**Tuning the volume per atom of NiSi (Pnma) by biaxial strain in the (001) plane**

The volume per atom of NiSi (Pnma) should come to 11.67 Å³, within 0.01 Å³. I search over the biaxial strain in the (001) plane, with PBEsol in VASP. Only -1.5, -1, -0.5 and 0 % can be computed, so I stay with those.

First run, at 0 %: 11.82 Å³. The value so far is too high. Since stretching a crystal usually gives it more volume, I moved to -0.5 %, which gave 11.76 Å³. Right way, too small a step. I try -1.5 %, which gives 11.63 Å³. The last two points, joined by a straight line, put the target near -1.19 %. Closest available: -1 %. It gives 11.69 Å³. No setting meets the tolerance. The target lies between the results of -1.5 % and -1 %, but neither is close enough. The closer one is -1 %, with 11.69 Å³. A straight line between the two results reaches 11.67 Å³ at about -1.17 %.

For reference, I list the runs above in chronological order.

<table>
<tr><th>strain (%)</th><th>volume per atom (Å³)</th></tr>
<tr><td>0</td><td>11.82</td></tr>
<tr><td>-0.5</td><td>11.76</td></tr>
<tr><td>-1.5</td><td>11.63</td></tr>
<tr><td>-1</td><td>11.69</td></tr>
</table>